### On the strain along [110] under uniaxial stress required for a prescribed volume per atom of Sc2AlGaN4 (I-4)

This study seeks the strain along [110] under uniaxial stress that brings the volume per atom of Sc2AlGaN4 (I-4) to 12.76 Å³, within 0.01 Å³, by means of MACE-MPA-0 calculations with MACE. The set of settings at which runs were possible comprises -3, -1.5, 0, +1.5 and +3 % and no others.

At 0 %, the first result is 12.82 Å³.

The current value is too high. As stretching a crystal usually gives it more volume, the appropriate next setting is -3 %, for which the calculation returned 12.68 Å³.

A linear estimate based on the last two runs places the target near -1.3 %. The closest available setting is -1.5 %, which yields 12.75 Å³.

The result agrees with the target of 12.76 Å³ within the tolerance, which concludes the search.